Biaxial strain in the (11-20) plane as a control on the mean nearest-neighbour distance of GaInAsN (P3m1)

The task is to find the biaxial strain in the (11-20) plane at which GaInAsN (P3m1) has a mean nearest-neighbour distance of 2.1613 Å, to within 0.0009 Å. The calculations use MACE-MPA-0 in MACE. Only the settings -1, -0.5, 0, +0.5 and +1 % are available for runs.

A first run at 0 % returns 2.1548 Å.

So far the result is too low. We know that stretching a crystal usually moves its atoms apart. This points to +1 % as the next setting, which gives 2.1617 Å.

The value is close enough to the target, so the search ends after two runs.

An interpolation between the runs places exactly 2.1613 Å at about +0.942 %.